The question is at which biaxial strain in the (001) plane the volume per atom of La2Ni5Cu5 (Amm2) reaches 14.34 Å³, within 0.04 Å³. Calculations with PET-OMat-S in UPET answer it. Only the settings -4.5, -3, -1.5 and 0 % are available for runs.

The first run, at 0 %, gives 14.85 Å³. It is known that stretching a crystal usually gives it more volume. The value reached so far is too high. The next run therefore uses -1.5 %. Its result is 14.63 Å³. Drawing a straight line through the last two results gives about -3.5 %. The closest setting available is -3 %. It yields 14.42 Å³. The direction was right, the step too short. A run at -4.5 % goes further. The result is 14.23 Å³. The settings -4.5 % and -3 % are neighbours among those available. The target of 14.34 Å³ lies between their results. Neither result is within the tolerance. The closer of the two is -3 %, with 14.42 Å³. A straight line between the two results reaches the target at about -3.6 %.

The runs are summarized below. The rows follow the sequence of calculations.

\begin{tabular}{lr}
\hline
strain (\%) & volume per atom (Å³) \\
\hline
0 & 14.85 \\
-1.5 & 14.63 \\
-3 & 14.42 \\
-4.5 & 14.23 \\
\hline
\end{tabular}